**Adjustment of pressure to reach the required band gap of KTi2BiO6 (Fm-3m)**

This memo records a search for the pressure at which KTi2BiO6 (Fm-3m) has a band gap of 1.16 eV, within 0.01 eV, using PBE+SOC in the unnamed code. Runs are available only at the following settings: 0, 2, 4, 6 and 8 GPa.

The search starts at 0 GPa, which gives 1.02 eV. Result of the first run, made at an extreme setting: too low. This leaves settings on one side only. 4 GPa is run next and gives 1.09 eV. From a straight line through the two latest results, the target falls at roughly 8.0 GPa. The closest available setting is 8 GPa. It yields 1.16 eV. The target of 1.16 eV is met within tolerance, and the search stops here.